**Finding a set transverse speed of sound among crystals that contain magnesium**

Aim: find which of 16 crystals that contain magnesium has a transverse speed of sound of 1.908 km/s, within 0.100 km/s. The transverse speed of sound is calculated with MACE-MPA-0 in MACE, one candidate at a time.

Earlier calculations give the volume per atom of each candidate. The table lists them.

```
candidate           volume per atom (Å³)
MgTi4MnO8 (F-43m)                 11.380
MgZnAl4S8 (F-43m)                 18.741
MgScAu6 (P-6m2)                   18.185
Mg2ZnGeO4 (P4/mmm)                10.955
MgHfAl2O6 (R3)                     9.994
MgCr4Te8 (R-3m)                   27.488
Mg2Cd2SeS3 (Amm2)                 25.647
MgNi2Sn (Heusler)                 14.649
MgZn2HgSe4 (Pmm2)                 26.247
MgCdS2 (P-3m1)                    19.501
MgZnCu2O4 (Pmmm)                   9.730
Mg3CdCu8 (P-4m2)                  14.633
MgGeN2 (R3m)                      12.513
Mg3B2Se6 (Pnnm)                   22.033
MgHgS2 (R3m)                      25.148
LiMg6InO8 (P4/mmm)                10.117
```

Earlier data on crystals that contain magnesium: volume per atom and transverse speed of sound mostly move in opposite directions. So a larger volume per atom points to a lower transverse speed of sound. This guides the selection.

1. The first candidate, Mg2ZnGeO4, gives 3.245 km/s.
2. Too high. So the next candidate has a larger volume per atom. This is MgCdS2, at 19.501 Å³. Result: 2.281 km/s.
3. A linear estimate places the target near a volume per atom of 22.808 Å³. The next candidate is Mg3B2Se6 (22.033 Å³), the closest of those remaining, with a result of 2.331 km/s.
4. This step went away from the target, although the rule of thumb said otherwise. So the volume per atom does not explain everything. Mg3B2Se6 is set aside, and the search continues. To bring the result down, a crystal with a larger volume per atom is chosen, namely MgHgS2 at 25.148 Å³, and it yields 1.874 km/s.

This crystal meets the target. The search is complete.